The question here is at which biaxial strain in the (010) plane the mean nearest-neighbour distance of Hf3SiO8 (C2/m) reaches 1.931 Å, within 0.002 Å. I answered it with PBE calculations in VASP. Keep in mind that we can run it at -1, 0, +1 and +2 %, and at no other setting.

Starting at 0 %, the result was 1.926 Å. The value so far is too low. Since stretching a crystal usually moves its atoms apart, the next setting belongs on the side that corrects this, so I tried +2 %, which gives 1.942 Å. A linear estimate from the last two runs gives about +0.6 %. The next run was therefore at +1 %, the nearest available setting, with a result of 1.934 Å. So no available setting works here. The results for the neighbouring settings 0 % and +1 % bracket 1.931 Å, but both miss the tolerance. +1 % is the closer one, giving 1.934 Å. If we join the two results with a straight line, it reaches 1.931 Å at about +0.6 %.